Screening crystals of space group P-43m for a given Young's modulus

The question was which of these 9 crystals of space group P-43m reaches a Young's modulus of 188 GPa, give or take 4 GPa. I worked through them one by one with PET-OMAD-S in UPET.

I already had the volume per atom of every candidate from previous calculations, listed below.

| candidate | volume per atom (Å³) |
|---|---|
| Be4Se3S | 16.176 |
| Cu4I3Br | 25.236 |
| MgZn3Te4 | 29.303 |
| Cu4IBr3 | 22.932 |
| Al4PN3 | 12.655 |
| SiSn7 | 32.653 |
| Ca4SiBr4 | 34.425 |
| In3BSb4 | 29.572 |
| Ga3BP4 | 17.628 |

Among crystals of space group P-43m, a larger volume per atom has mostly gone with a lower Young's modulus in earlier results. I let that steer which candidate to try. For Ca4SiBr4, my first calculation, I got 14 GPa. Too low. Next I took Al4PN3, whose volume per atom is smaller (12.655 Å³), and got 187 GPa. That makes this the crystal I was after, matching 188 GPa closely enough.